Objective: the pressure at which La (P6_3/mmc) has a mean nearest-neighbour distance of 3.69 Å, to within 0.01 Å. Method: MACE-MPA-0 as implemented in MACE. Calculations are available only at the following settings: 0, 0.5, 1 and 1.5 GPa.

The first run, at 0 GPa, gives 3.73 Å. It is known that pressure usually brings the atoms closer together. As the value so far is too high, the search moves to 0.5 GPa, which gives 3.71 Å. A straight line through the last two runs reaches the target at about 1.00 GPa. The nearest available setting, 1 GPa, gives 3.69 Å. As this is within tolerance of the target value, no further runs are needed.